The task: find which of 10 crystals that contain cadmium reaches a bulk modulus of 21 GPa, within 3 GPa, calculating one candidate at a time with r2SCAN+rVV10 in the unnamed plane-wave code. The mean nearest-neighbour distance of the candidates, taken from earlier calculations, is listed below.

```
candidate	structure	mean nearest-neighbour distance (Å)
MgCdH4O4	C2/m	1.206
CdI2	P6_3mc	2.995
MgZnCd2O4	Amm2	2.009
CdCoSe2	P-4m2	2.603
CrAlCdS4	Imma	2.428
Cr2CdS4	spinel	2.427
Ba4CdHgSn2	R-3m	3.621
MgZnCd2S2O2	Amm2	2.114
CdI2	CdI2 type	2.995
CdPbI4	R-3m	3.118
```

Among crystals that contain cadmium, a larger mean nearest-neighbour distance mostly goes with lower values of bulk modulus, according to earlier results. The search uses this.

For CdPbI4, the first candidate, the bulk modulus is 16 GPa. The value is too low, so CdI2 (P6_3mc) is tried next for its smaller mean nearest-neighbour distance of 2.995 Å. It gives 19 GPa. This crystal is the one looked for, found after two runs.